### Finding the biaxial strain in the (001) plane at which Na3ClO (Pm-3m) reaches a target in-plane stress

At which biaxial strain in the (001) plane does the in-plane stress of Na3ClO (Pm-3m) reach 1.729 GPa, within 0.200 GPa? Calculations with LDA in VASP 6.6.1 are used to find it. No settings other than -2, -1, +1 and +2 % can be run.

Starting at -2 % gives -2.285 GPa.

Value too low. The correction follows from the fact that more stretching needs more tensile stress, so +1 % is run next and gives 0.961 GPa.

A straight line through the last two runs reaches the target at about +1.7 %. The nearest available setting is +2 %, which gives 1.820 GPa.

This is within the tolerance, and the search ends after three runs.